## Effect of pressure on the volume per atom of Si3P4 (P6_3/m)

This section determines the pressure at which Si3P4 (P6_3/m) has a volume per atom of 20.82 Å³, within 0.05 Å³, using PBE in GPAW. Calculations can only be run at 0, 1, 2, 3 and 4 GPa.

With the first setting, 0 GPa, the value is 21.89 Å³. It is known that pressure lowers the volume per atom. As the current value is too high, the next setting is 1 GPa, and it gives 21.61 Å³. According to a straight line through the last two runs, about 3.8 GPa should meet the target. The run at 4 GPa, the closest setting, gives 20.85 Å³. With this, the search is complete after three runs.